The goal is a mean nearest-neighbour distance of 2.455 Å for MgS (P6_3mc), with a tolerance of 0.001 Å, and the setting we vary is the biaxial strain in the (0001) plane. Each run is a PET-MAD-S 1.6 calculation in UPET. We can only run the calculation at a fixed set of settings, namely -3, -1.5, 0, +1.5 and +3 %.

At -1.5 %, the first calculation comes out at 2.434 Å. The value so far is too low. We know that stretching a crystal usually moves its atoms apart, so the next setting should lie on the side that corrects this. That points to +1.5 %, which gives 2.457 Å. We've bracketed the target between -1.5 % and +1.5 %. So we go to 0 %, between the two, and get 2.451 Å. Here we run out of settings. The target, 2.455 Å, falls between the results for 0 % and +1.5 %, which sit next to each other in the list, yet both miss the tolerance. The nearest is +1.5 % with 2.457 Å, and a linear estimate between them puts the target at roughly +1.0 %.